This entry tracks the search for the strain along [001] under uniaxial stress that brings the mean nearest-neighbour distance of CoNi3B2 (Fmm2) to 2.097 Å, within 0.001 Å, using PBEsol calculations in VASP 6.6.1. The available runs cover -2, -1, 0, +1 and +2 %, and nothing in between or beyond.

A first calculation at 0 % comes out at 2.100 Å.

So far the result is too high. We know that stretching a crystal usually moves its atoms apart, so the search moves to -2 %. That run gives 2.090 Å.

A linear estimate from the last two runs points to about -0.6 %. We use -1 %, the closest setting available, and get 2.097 Å.

It is within the tolerance, so the search is done after three runs.